This entry records the search for a crystal, among 11 crystals that contain lithium, with a band gap of 3.150 eV, within 0.200 eV. The band gap is calculated with PBE in SIESTA 5.4.2, one candidate at a time. Earlier calculations provide the mean nearest-neighbour distance for every candidate, as given in the following table.

| candidate | structure | mean nearest-neighbour distance (Å) |
|---|---|---|
| Li2TiSiO5 | P4/nmm | 1.764 |
| CsLiTa2O6 | P4/mmm | 2.186 |
| LiNiO2 | I4_1/amd | 1.927 |
| CsLiTa2O6 | Fm-3m | 2.195 |
| BaNaLi4Si2 | Pmm2 | 2.818 |
| LiNbO3 | R3m | 1.914 |
| LiZnP | half-Heusler | 2.496 |
| LiSiBO4 | I-4 | 1.588 |
| Li2ScAsS4 | C2/m | 2.603 |
| Li2AlGaO4 | C2/m | 2.004 |
| Li4C2SO5 | C2 | 1.561 |

Previous results for crystals that contain lithium suggest that the band gap is mostly smaller when the mean nearest-neighbour distance is larger, and the candidates are chosen accordingly.

The first candidate is BaNaLi4Si2, whose band gap comes out as 0.000 eV.

This lies below the target. With its smaller mean nearest-neighbour distance of 2.186 Å, CsLiTa2O6 (P4/mmm) is calculated next and gives 1.940 eV.

A linear estimate from the two most recent results places the target near a mean nearest-neighbour distance of 1.792 Å. The closest remaining candidate is Li2TiSiO5 (1.764 Å), which yields 3.242 eV.

The result is within the tolerance, and the search ends with this crystal.